The question here is which of 15 crystals of space group Cmmm that contain copper has a density of 6.56 g/cm³, within 0.20 g/cm³. The density is calculated for one candidate at a time with r2SCAN in VASP 6.6.1. Already known for all candidates, the mean atomic mass is collected in the table below.

\begin{tabular}{lr}
\hline
candidate & mean atomic mass (u) \\
\hline
NiCu9Pt2 & 85.1 \\
Al3Cu2Ir & 66.7 \\
SrLaCuO4 & 50.6 \\
BaCuO2 & 58.2 \\
Ta2CuRu & 131.6 \\
Al4CuPt2Ir & 94.2 \\
In3Ni2Cu & 87.6 \\
Cu3Ir & 95.7 \\
CaZnCu4 & 59.9 \\
InCu2Sn & 90.2 \\
Al4CoCuPt2 & 77.6 \\
Al4CuRh & 45.7 \\
Cu5Pt & 85.5 \\
Al8Ni5Cu2Ir & 51.8 \\
Ta2CuO6 & 57.9 \\
\hline
\end{tabular}

Within crystals of space group Cmmm that contain copper, earlier results show that the density is mostly higher where the mean atomic mass is higher. This tendency guides the selection.

1. For Al4CoCuPt2, the first candidate, the density comes out as 9.69 g/cm³.
2. With the value too high, SrLaCuO4 follows, having a lower mean atomic mass of 50.6 u. It gives 6.37 g/cm³.

This crystal is therefore the one that was sought.